For ZnCdSe2 (P3m1), the pressure giving a maximum zone-centre phonon frequency without LO shift of 240.26 cm⁻¹ within 2.00 cm⁻¹ is located with r2SCAN calculations in the unnamed code. Runs exist for 0, 2, 4 and 6 GPa and for no other setting.

We start at 0 GPa, which gives 208.19 cm⁻¹. The first run used an extreme setting and gave a value below the target, so only settings on one side remain. The next is 4 GPa, which gives 230.15 cm⁻¹. A linear estimate from the last two runs puts the target at about 5.8 GPa. The nearest setting available is 6 GPa, which gives 239.89 cm⁻¹. This lies within tolerance, so the search stops after three runs.